Rb2TeBr3Cl3 (R3m): steering its volume per atom with the strain along [11-20] under uniaxial stress

We look for the strain along [11-20] under uniaxial stress that gives Rb2TeBr3Cl3 (R3m) a volume per atom of 32.7 Å³, within 0.1 Å³, using PBEsol calculations in VASP 6.6.1. The available runs cover 0, +1.5, +3 and +4.5 % and nothing in between.

The search opens at 0 %, where the result is 32.1 Å³.

So far the result is too low, and stretching a crystal usually gives it more volume. That points the search toward +1.5 %, where the value becomes 32.3 Å³.

The last two results, joined by a straight line, suggest about +4.5 %. At +4.5 %, the nearest setting on offer, the value is 32.7 Å³.

This result falls inside the tolerance, and the search stops here.